For CuSbF4 (Cmmm), the mean nearest-neighbour distance is to be brought to 2.0343 Å, within 0.0060 Å, by choice of pressure. Each run is a calculation with PBEsol in VASP 6.6.1. Only the following settings are available for calculation: 0, 4, 6 and 8 GPa.

The search begins at 0 GPa, where the value is 2.1376 Å. With the value too high, the next setting is chosen on the side indicated by physics: pressure usually brings the atoms closer together. This gives 6 GPa, with the result 2.0356 Å. The deviation from the target 2.0343 Å is within the tolerance. The search ends here.